### A crystal with a chosen mean nearest-neighbour distance among crystals that contain antimony

Among 12 crystals that contain antimony, we search for a mean nearest-neighbour distance of 2.34 Å, with a tolerance of 0.03 Å. The mean nearest-neighbour distance is calculated for one candidate after another, with PBEsol in the unnamed plane-wave code. Below is the known mean atomic mass for each candidate.

| candidate | mean atomic mass (u) |
|---|---|
| InSb (Pa-3) | 118.3 |
| LiMgSb (P4/nmm) | 51.0 |
| Ga4GeSb2Te (I-42m) | 90.3 |
| Ga2In4Sb5N (P3m1) | 101.8 |
| NbSbO4 (Pnna) | 46.4 |
| AlGaSbP (R3m) | 62.4 |
| NbGeSb (P4/nmm) | 95.8 |
| Al2InSbP2 (P3m1) | 58.7 |
| TaSbO4 (I-4m2) | 61.1 |
| InSbAsN (P3m1) | 81.4 |
| Ba8Sb4H2O (I4/mmm) | 106.9 |
| FeSb3 (Im-3) | 105.3 |

Earlier results for crystals that contain antimony show a trend. Those with a higher mean atomic mass mostly have a larger mean nearest-neighbour distance. I used this to choose the next candidate.

First we calculate InSb. It gives 2.83 Å.

The value is too high, so the next crystal needs a lower mean atomic mass. We try InSbAsN (81.4 u) and get 2.34 Å.

This result is within the tolerance, so the search is over. This is the crystal we wanted.